This section searches 8 crystals that contain hafnium for one with an elastic constant C33 of 502.19 GPa within 10.00 GPa. Each candidate's elastic constant C33 is calculated in turn with PET-OMat-S, using UPET.

Earlier calculations give the following values of volume per atom for the candidates.

| candidate | structure | volume per atom (Å³) |
|---|---|---|
| BaHfAl2O6 | R3 | 11.53 |
| HfWCN | P3m1 | 11.30 |
| Hf2W2CN3 | P-6m2 | 11.23 |
| HfTi2MnO6 | R3 | 11.49 |
| HfV | WC type | 18.32 |
| Hf5C2N3 | I4/mmm | 12.02 |
| Hf3Ta2Si | P6_3/mmc | 20.13 |
| HfCo6Si3Ge3 | P-6m2 | 12.56 |

Previous results show a tendency, within crystals that contain hafnium, for a larger volume per atom to go with a lower elastic constant C33. This informs the order in which candidates are examined.

HfV is taken first, and its elastic constant C33 is 182.49 GPa. Since the result is below the target, HfCo6Si3Ge3 is chosen next for its smaller volume per atom of 12.56 Å³. Its result is 464.51 GPa. Drawing a straight line through the two latest results gives a volume per atom of about 11.79 Å³. Hf5C2N3, with 12.02 Å³, is the nearest of those remaining and gives 503.74 GPa. With this the search is complete after three runs: this is the crystal required.